I tried to determine the share of Cu replaced by Co at which Cu (fcc) reaches a Young's modulus of 167.8 GPa, allowing a deviation of 5.0 GPa. All runs were done with MEAM in LAMMPS. I could only run the calculations at 0, 25, 50, 75 and 100 %.

For a starting point I chose 50 %. This gave 206.7 GPa. Since the result was too high and a single run did not show the direction, I ran a second calculation at 100 %, which gave 230.2 GPa.

The change was in the wrong direction, so I switched to 25 % on the opposite side and got 169.1 GPa. The result is within the tolerance, which ended the search after three runs.